We used GPAW 26.7.0 with r2SCAN to work out which share of S replaced by As gave Li3NbS4 (P-43m) a lattice parameter a of 6.091 Å, allowing 0.004 Å either way. Only the settings 0, 6.25, 12.5 and 25 % are admissible for the calculations.

We opened with a run at 25 %. It returned 6.144 Å. That first run, at the outermost setting, gave a value that was too high. Nothing lay past it, so we went the other way to 12.5 %, and the result was 6.103 Å.

The linear estimate from the last two runs put the target at about 8.8 %, so we went to 6.25 %, the nearest available setting. That gave 6.092 Å. This was close enough to 6.091 Å, so no further runs were needed.